Which strain along [001] under uniaxial stress gives SrSn2PbO6 (I-42m) the wanted transverse strain

Finding the strain along [001] under uniaxial stress at which the transverse strain of SrSn2PbO6 (I-42m) is −0.27 %, within 0.07 %, took several MACE-MPA-0 calculations in MACE 0.3.16, which I describe below. Runs are possible only at -2, -1, +1 and +2 %, so that is the set of settings to choose from.

The first setting was −1 %, with a result of 0.33 %.

Since the value was too high and a crystal that is stretched in one direction usually shrinks across it, the sensible next step was +1 %. It gave −0.32 %. Since this lies within the tolerance, the search was complete after two runs.